Among 14 crystals that contain antimony, we look for an estimated Vickers hardness of 3.4 GPa, with a tolerance of 0.1 GPa. The estimated Vickers hardness is calculated with MACE-MPA-0 in MACE 0.3.16, one crystal after another.

For each candidate the mean nearest-neighbour distance is already known from earlier calculations:

| candidate | structure | mean nearest-neighbour distance (Å) |
|---|---|---|
| Al4SbP3 | Amm2 | 2.4109 |
| Al8SbP7 | R3m | 2.3890 |
| Al3SbAs2 | I-4m2 | 2.5160 |
| Al3InSb3As | R3m | 2.6084 |
| Ga2InB2Sb5 | R3m | 2.4689 |
| Al2GaIn3Sb3As3 | Pmm2 | 2.6101 |
| GaAlSb2 | Ima2 | 2.6844 |
| Ga6Sb2P3N | P3m1 | 2.3389 |
| B6Sb5As | Cm | 2.2273 |
| Al2SbAs | R3m | 2.5261 |
| AlB3Sb2As2 | Pm | 2.2234 |
| In6Sb5As | Cm | 2.8023 |
| Ga4InSb5 | I-4 | 2.7035 |
| Ga2In2Sb3As | Amm2 | 2.6585 |

The choice is guided by a trend seen in earlier results for crystals that contain antimony: a larger mean nearest-neighbour distance mostly means a lower estimated Vickers hardness.

1. The search begins with Ga2In2Sb3As. Its calculated estimated Vickers hardness is 3.2 GPa.
2. We need a higher value, so we choose Al2GaIn3Sb3As3 with its smaller mean nearest-neighbour distance of 2.6101 Å. It gives 3.4 GPa.

This is the crystal we were after, which ends the search after two runs.